**A survey of films with (001) faces in search of a wanted ionisation energy**

Which of 14 films with (001) faces has an ionisation energy of 5.537 eV, within 0.200 eV? We answer this by calculating candidates one by one with PBE in VASP.

For each candidate the mean nearest-neighbour distance is already known from earlier calculations. These values are collected below.

```
candidate	crystal structure	film	mean nearest-neighbour distance (Å)
YN(001)	rock salt	22.1 Å	2.407
Ti3S2O4(001)	–	7 Å, S at the surface	2.031
KI(001)	rock salt	18.0 Å	3.568
SrLaI4(001)	C2/c	6.2 Å	3.244
ZrTiO4(001)	P2_1	10.3 Å	1.973
ZrSiO4(001)	I4_1/a	5.3 Å	1.742
Si3GeO8(001)	Immm	9.2 Å	1.766
MgZnS2(001)	–	10 Å, Zn at the surface	2.488
HfSiO4(001)	I4_1/a	7.9 Å	1.741
PbTe(001)	rock salt	9.8 Å	3.190
NaLuO2(001)	I4_1/amd	10.1 Å	2.206
CaZnF4(001)	I4_1/a	5.6 Å	1.998
HfO2(001)	I4_1/amd	10.6 Å	2.067
MgGeO3(001)	C2/c	10.3 Å	1.806
```

Earlier results for films with (001) faces show that those with a larger mean nearest-neighbour distance mostly have a lower ionisation energy. This guides the choice of the next candidate.

1. A first calculation for Ti3S2O4(001) yields an ionisation energy of 6.879 eV.
2. Since the result is too high, we move to MgZnS2(001), whose mean nearest-neighbour distance of 2.488 Å is larger. Its result is 5.651 eV.

It matches the target of 5.537 eV, and the search stops with this crystal.